I search for the biaxial strain in the (110) plane that brings the density of KTaO3 (cubic perovskite) to 7.202 g/cm³ ± 0.020 g/cm³, calculating with HSE06 in VASP. Runs are available at -2, -1, 0, +1 and +2 % and at no other settings.

The first run, at 0 %, gives 7.018 g/cm³.

My current result is too low, and stretching a crystal usually lowers its density. I therefore chose -2 % and obtained 7.211 g/cm³. That is within the tolerance, so the search ends here.